At what share of Cl replaced by Br does KCl (rock salt) have a band gap of 5.45 eV, within 0.04 eV? r2SCAN+D3(BJ) runs in GPAW 26.7.0 are used to find out. Structures come from an earlier relaxation with PBEsol. At 0, 25, 50, 75 and 100 % a run is possible, and at no other setting.

Run one: 0 %, giving 5.91 eV. Already at an end of the range, the first run gave a value that is too high. That leaves settings on one side only. Next is 50 %, which gives 5.44 eV. Here the search ends, since the result is within the tolerance. Interpolation between the runs puts exactly 5.45 eV at roughly 48.9 %.